### Electron affinity across single layers that contain sulfur: finding a suitable candidate

This search covers 13 single layers that contain sulfur. The goal is an electron affinity of 5.392 eV within 0.080 eV, and candidates are calculated one after another using HSE03 in VASP 6.6.1. Keep in mind that the geometries come from an earlier relaxation with PBE. The table below lists the band gap of each candidate, taken from earlier calculations.

```json
[
  {"candidate": "Sb2S3", "band gap (eV)": 1.65},
  {"candidate": "Zr2Se3S", "band gap (eV)": 1.47},
  {"candidate": "ZrSn3SeS7", "band gap (eV)": 1.21},
  {"candidate": "TiSn3SeS7", "band gap (eV)": 1.08},
  {"candidate": "TiSnS4", "band gap (eV)": 0.58},
  {"candidate": "Sn2SeS", "band gap (eV)": 1.48},
  {"candidate": "HfSnS4", "band gap (eV)": 0.98},
  {"candidate": "HfS2", "band gap (eV)": 1.92},
  {"candidate": "ZrTiSnS6", "band gap (eV)": 1.14},
  {"candidate": "HfSn3SeS7", "band gap (eV)": 1.28},
  {"candidate": "CrCoS2Br2", "band gap (eV)": 1.20},
  {"candidate": "HfSeS", "band gap (eV)": 1.23},
  {"candidate": "TiSn2S6", "band gap (eV)": 1.21}
]
```

Among single layers that contain sulfur, a larger band gap has mostly gone with a smaller electron affinity in earlier results, and this guides which candidate to try next.

1. First up is HfSn3SeS7, with a calculated electron affinity of 5.772 eV.
2. Too high. We move to a crystal with a larger band gap, namely Zr2Se3S (1.47 eV), which gives 5.438 eV.

This is close enough to the target, and the search among the candidates ends here after two runs.